**Search for a wanted density among crystals that contain nickel**

Which of 11 crystals that contain nickel has a density of 11.22 g/cm³, within 0.20 g/cm³? To answer this, the density is calculated with EAM in LAMMPS for one candidate after another. Below is a table of the candidates and their known mean atomic mass.

```
candidate            mean atomic mass (u)
Fe2NiAg (P3m1)                      69.56
Fe14CoNi (Cmmm)                     56.22
Fe4Co6NiPt (Fmm2)                   69.23
FeNi4Pd2Pt (Pmm2)                   87.32
AlNi (P3m1)                         42.84
Ni3Pd (P-6m2)                       70.62
FeCoNi5Pt (P4/mmm)                  75.42
NiCu2 (C2/m)                        61.93
Fe4Ni2PdPt (P4/mmm)                 80.28
ZrAlNi2 (Heusler)                   58.90
Co6NiPd (Pmm2)                      64.84
```

Among crystals that contain nickel, a higher mean atomic mass has mostly gone together with a higher density in earlier results, and the search uses this to choose the next candidate. Starting with NiCu2, the calculated density is 8.92 g/cm³. Since the value is too low, the next choice is FeCoNi5Pt, with a higher mean atomic mass of 75.42 u. The result is 11.14 g/cm³. With this result, the search for a crystal near 11.22 g/cm³ is complete.